We look for the biaxial strain in the (100) plane at which Si3GeO8 (C2/m) has a minimum direct gap of 4.433 eV, within 0.020 eV. All runs use r2SCAN in VASP 6.6.1. The structures used here had been relaxed with PBE. The available settings are limited to -0.5, 0, +0.5 and +1 %.

Run 1 at 0 % gives 4.326 eV. This falls short of the target. To learn the direction, we run at +0.5 % and get 4.224 eV.

A straight line through the last two runs reaches the target at about -0.52 %. The nearest available setting, -0.5 %, gives 4.431 eV. That lies within tolerance of the target of 4.433 eV. The search ends after three runs.